Search log for TaSn3Se8 (single layer): which biaxial strain in its plane gives a work function of 5.63 eV, with a tolerance of 0.01 eV? Each point is a PBEsol calculation in VASP. Available settings for the runs: 0, +1, +2 and +3 %, and no others.

The search starts at 0 %, which gives 5.55 eV. Undershoot on run one, taken at the limit of the settings. Moving inward to +1 %, the value is 5.63 eV. That is within tolerance, so the search stops here.